We look among 10 films that contain tellurium for a minimum direct gap of 1.9 eV, within 0.1 eV. The minimum direct gap is computed for a single candidate at a time, using HSE06 in the unnamed code. For each candidate, the mean nearest-neighbour distance comes from earlier calculations. They are listed here.

```
candidate	crystal structure	film	mean nearest-neighbour distance (Å)
Sc6TeO12(10-11)	R-3	11.8 Å	1.9516
Zn2BeTeSe2(11-20)	P3m1	8.0 Å	2.3315
MgHgTe2(110)	I-42d	11.4 Å	2.7699
Al2CuAgTe4(100)	I-42m	12.1 Å	2.5795
Ga2GeTe(110)	I-42d	16.8 Å	2.5165
MgZn2Hg2Te5(100)	I-4m2	6.7 Å	2.6978
AuSbTe(110)	C2/c	12.6 Å	2.6959
Ag2SiTe3(010)	Cmc2_1	3.8 Å	2.5327
Zn4CdTe4Se(100)	Imm2	6.4 Å	2.5607
GaBiTeO6(11-20)	P312	10.4 Å	1.9257
```

Earlier results give a useful hint, at least for films that contain tellurium. The mean nearest-neighbour distances and minimum direct gaps mostly move in opposite directions. So a candidate with a larger mean nearest-neighbour distance likely has a smaller minimum direct gap.

First up is AuSbTe(110), with a minimum direct gap of 0.8 eV. That falls short. Next is Zn2BeTeSe2(11-20), whose mean nearest-neighbour distance is smaller at 2.3315 Å. The calculation yields 3.0 eV. A straight line through the last two results puts the target at a mean nearest-neighbour distance of about 2.5137 Å. Of the crystals left, Ga2GeTe(110) comes closest, at 2.5165 Å. It gives 1.2 eV. The search has not found the crystal it was after. Its mean nearest-neighbour distance should be between 2.3315 Å and 2.5165 Å, judging by the results so far and by the rule that steered the search. None of the candidates not yet tried lies there. The nearest result was for Ga2GeTe(110), at 1.2 eV.